Using UPET with PET-OMat-S, we search for the pressure at which the volume per atom of LaCu2 (P6/mmm) equals 19.8 Å³, allowing 0.1 Å³. Runs can be performed at 0, 1, 2 and 3 GPa, but not at any intermediate setting.

Starting at 1 GPa, we obtain 20.4 Å³.
Because pressure lowers the volume per atom, a value that is too high points toward 3 GPa. That run gives 19.8 Å³.
The result falls within the tolerance, and no further runs are needed.